Screening crystals of space group Pm for a given maximum zone-centre phonon frequency without LO shift

Target: a maximum zone-centre phonon frequency without LO shift of 816 cm⁻¹, within 20 cm⁻¹, among 8 crystals of space group Pm. Candidates are computed one by one using PET-OMAD-S+D3(BJ) in UPET.

The known mean atomic mass of each candidate:

| candidate | mean atomic mass (u) |
|---|---|
| AlInBiP | 95.44 |
| WMoSe2S2 | 83.64 |
| SiGePbN4 | 51.99 |
| ZrSi7C8 | 23.99 |
| BiSb3Te4Se2 | 124.26 |
| Si2GeSn3N8 | 42.64 |
| GeSn5N8 | 55.59 |
| Mo4Te3Se2S3 | 85.06 |

Following earlier results for crystals of space group Pm, in which a higher mean atomic mass mostly came with a lower maximum zone-centre phonon frequency without LO shift, the choice is made accordingly.

1. Starting with BiSb3Te4Se2, the maximum zone-centre phonon frequency without LO shift comes out as 172 cm⁻¹.
2. Since the value is too low, we pick GeSn5N8 with its lower mean atomic mass (55.59 u) and obtain 822 cm⁻¹.

That is within tolerance. This crystal is the one looked for, and the search ends.